Which biaxial strain in the (001) plane brings the band gap of CdF2 (fluorite) to 2.888 eV, within 0.008 eV? PBEsol calculations in SIESTA give the answer. We can run at 0, +0.8, +1.6 and +2.4 % only.

The first run, at 0 %, gives 2.929 eV. Because the first run already sits at the end of the available range and its result is too high, the search continues on the one remaining side with +1.6 %, which yields 2.829 eV.

From the last two runs, a straight line points to about +0.66 %. Running at the nearest setting, +0.8 %, gives 2.887 eV. With this result inside the tolerance, the search is complete.

For reference, here are all runs described above, in the order they were made:

| strain (%) | band gap (eV) |
|---|---|
| 0 | 2.929 |
| 1.6 | 2.829 |
| 0.8 | 2.887 |